The question here is at which share of Si replaced by Bi the distance to the site's neighbours of Co3RuSi4 (R3) reaches 2.767 Å, within 0.007 Å. I answered it with PBE calculations in the unnamed plane-wave code. The calculations can only be done at 0, 6.25, 12.5 and 25 %.

At 0 %, the first run gives 2.597 Å. The first result, taken at the outermost setting, was under the target. The search can only move one way from there, so 12.5 % followed, giving 2.771 Å. The target of 2.767 Å is met within the tolerance. The search took two runs. An interpolation between the runs gives about 12.21 % for exactly 2.767 Å.